We look for the pressure that brings the mean nearest-neighbour distance of CsBr (CsCl type) to 3.374 Å, with a tolerance of 0.020 Å. The calculations use PET-OMAD-S as implemented in UPET. We can run calculations at 0, 2, 4 and 8 GPa, and at no other settings.

The first run, at 0 GPa, gives 3.670 Å. It is well established that pressure usually brings the atoms closer together. With the current value too high, the sensible next choice is 4 GPa, and it yields 3.472 Å. Going the right way, but not yet far enough, we take the next run at 8 GPa and obtain 3.365 Å. That meets the target: at 8 GPa, the result is 3.365 Å, after three runs in total. An interpolation between the runs places the exact value of 3.374 Å at roughly 7.66 GPa.

For reference, every run described above is collected in the following table, in the order it was carried out.

```
pressure (GPa)  mean nearest-neighbour distance (Å)
0                                             3.670
4                                             3.472
8                                             3.365
```